Shear strain between [11-20] and [1-100] as a handle on the band gap of GaP (R-3m)

The question here is which shear strain between [11-20] and [1-100] brings the band gap of GaP (R-3m) to 0.58 eV, with a tolerance of 0.01 eV. The runs were done with LDA in CP2K 2026.2. We can run the calculations at 0, +1.5, +3 and +4.5 %, and at no other settings.

Our first run is at 0 %. It yields 0.67 eV. An extreme setting was used first, and the result was too high. The remaining candidates all lie on one side of it. Next is +1.5 %, with a result of 0.60 eV. The step helped but did not go far enough. At +4.5 %, further along, the result is 0.44 eV. The runs at +1.5 % and +4.5 % bracket the target. A run at +3 %, between the two, gives 0.53 eV. There is no setting that works here. The target of 0.58 eV falls between the results for +1.5 % and +3 %, two neighbouring settings, and both miss it by more than the tolerance. +1.5 % is nearer, at 0.60 eV. A straight-line estimate gives about +1.9 %.